Searching crystals that contain tellurium for a target density

Candidates: 12 crystals that contain tellurium. Wanted: a density of 5.675 g/cm³, tolerance 0.200 g/cm³. The density is computed candidate by candidate with PET-MAD-S 1.6 in UPET. Each candidate's mean atomic mass is known in advance:

```
candidate    structure  mean atomic mass (u)
Mg4Te3S             Cm                  64.0
Cd6TeS5             C2                  80.2
CdPbTe2         Pmn2_1                 143.7
Tl4PbTe3        I4/mcm                 175.9
In2Te3            P6_1                 122.5
Cs2TeICl5         I4mm                  77.5
Mg5TeSe4         I-4m2                  56.5
GeSb2Te3Se         R3m                 111.1
BaZn2TeC          P3m1                  81.5
MgZnTeSe          P3m1                  74.1
ZnPbTeS         P4/mmm                 108.1
Hg3Pb2Te4Se       Imm2                 160.6
```

Among crystals that contain tellurium, a higher mean atomic mass mostly goes with a higher density. This is known from earlier results. The search uses it to pick candidates.

First: Cs2TeICl5. Result: 3.632 g/cm³.

The value is too low, so the search moves to a higher mean atomic mass. In2Te3 has 122.5 u, and its result is 5.555 g/cm³.

This is the crystal that was looked for. The search ends here.